### Finding the share of Zn replaced by Cd that gives MgZnTe2 (P3m1) a chosen lattice parameter c

The task: find the share of Zn replaced by Cd at which the lattice parameter c of MgZnTe2 (P3m1) comes to 7.3480 Å, within 0.0080 Å. The runs use PBEsol in VASP. The choice of settings is fixed. Calculations can be done at 0, 33.3, 66.7 and 100 %, and at no other values.

The first run, at 0 %, gives 7.3029 Å. At the end of the range, the first run gave a value that is too low. That leaves settings on one side only. Next is 33.3 %, which gives 7.3435 Å. This is within the tolerance. The search ends.